# Finding the strain along [0001] under uniaxial stress that gives Sb (R-3m) a chosen transverse strain

For Sb (R-3m), a transverse strain of -0.473 % is targeted, with a tolerance of 0.050 %. The strain along [0001] under uniaxial stress is varied, and each setting is calculated with PBE in GPAW. The available runs cover the settings -2.4, -1.2, +1.2 and +2.4 %. No other setting can be run.

Starting at -1.2 %, the calculation returns 0.226 %. The last result was too high. The correction follows from the fact that a crystal that is stretched in one direction usually shrinks across it. The next run was made at +1.2 %. This gave -0.230 %. Drawing a straight line through the last two points places the target near +2.5 %. At +2.4 %, the nearest setting, the result is -0.451 %. This result lies within the tolerance, so the search ends here.